Among 12 crystals that contain tin, one with a volume per atom of 11.869 Å³, within 0.600 Å³, was sought. Each candidate was calculated in turn with HSE06 in the unnamed code.

The table below gives the known mean atomic mass of each candidate.

| candidate | mean atomic mass (u) |
|---|---|
| V3Sn (Pm-3n) | 67.9 |
| Cu2ZnSnS4 (I-4) | 54.9 |
| SnPb6Se7 (R-3m) | 136.8 |
| ZrSnO4 (Pc) | 45.7 |
| SnSb (Pmna) | 120.2 |
| MnRu5Sn6 (C2/m) | 106.0 |
| InAg6Sn (P-6m2) | 110.1 |
| Cu4PdSn (C2) | 79.9 |
| CdAg2SnTe3S (P1) | 107.7 |
| Cu2AuSn (Amm2) | 110.7 |
| CdCu2SnSe3S (Cm) | 78.4 |
| Ti3SnC (Pm-3m) | 54.9 |

For crystals that contain tin, earlier results indicated that the volume per atom is mostly larger where the mean atomic mass is higher. This was used to pick candidates.

First, Cu2ZnSnS4 was calculated, giving 20.217 Å³.

This was too high, so a crystal with a lower mean atomic mass came next: ZrSnO4, with a mean atomic mass of 45.7 u. It gave 11.737 Å³.

This was the crystal that had been looked for, and the search ended after two runs.